Using VASP at the PBEsol level, we looked for a crystal among 9 crystals that contain dysprosium whose formation energy is -0.7413 eV/atom, within 0.1000 eV/atom, one calculation at a time.

The mean atomic mass is already known for each candidate:

| candidate | mean atomic mass (u) |
|---|---|
| DyLuFe4 (F-43m) | 93.5 |
| LaDyAl2O6 (R32) | 45.1 |
| DyZrHf2 (Pmm2) | 152.7 |
| DyMg (CsCl type) | 93.4 |
| DyMn2Si2 (I4/mmm) | 65.7 |
| DyTl2CuCl6 (Fm-3m) | 84.8 |
| Dy2CF2 (P-3m1) | 75.0 |
| DyMg2 (P6_3/mmc) | 70.4 |
| DyLuIr6B4 (P6/mmm) | 127.8 |

Earlier results for crystals that contain dysprosium suggest that the formation energy is mostly higher where the mean atomic mass is higher, and the search uses this as a guide.

1. For Dy2CF2, the first candidate, the formation energy is -2.3664 eV/atom.
2. The result is below the target, so we moved to DyLuIr6B4, whose mean atomic mass is higher at 127.8 u. It gives -0.6863 eV/atom.

This crystal matches the target of -0.7413 eV/atom, and the search stops.